We search 14 crystals that contain hafnium for one with a formation energy of -0.8479 eV/atom to within 0.1000 eV/atom, running PBEsol calculations in Quantum ESPRESSO 7.5 one candidate at a time. Below, each candidate is listed with its mean atomic mass, which we already know.

| candidate | structure | mean atomic mass (u) |
|---|---|---|
| Hf2Ti3CN4 | R-3m | 57 |
| Hf2Ti3O10 | C2/m | 44 |
| SrZrHfPbO6 | I-4 | 66 |
| HfTaNbRu3 | P4mm | 126 |
| Sr3HfTiO7 | I4mm | 50 |
| Zr2HfGeO8 | P-4m2 | 47 |
| Sr2HfMnO6 | P4/mmm | 50 |
| ZrHfSO | P3m1 | 79 |
| Ba3HfNb2O9 | P4/mmm | 61 |
| Rb2CaHfSe4 | C2/m | 88 |
| Zr2Hf3B4N | R3m | 78 |
| HfTa2C3 | Immm | 96 |
| KHfTiBiO6 | F-43m | 57 |
| HfTa2MoC4 | R3m | 86 |

For crystals that contain hafnium, earlier results suggest a simple guide: a higher mean atomic mass usually comes with a higher formation energy. The search begins with Zr2HfGeO8, which gives -2.9592 eV/atom. The value falls short, so we look for a higher mean atomic mass. HfTa2C3 has 96 u and gives -0.8226 eV/atom. This crystal is the one we were looking for, and the search stops here.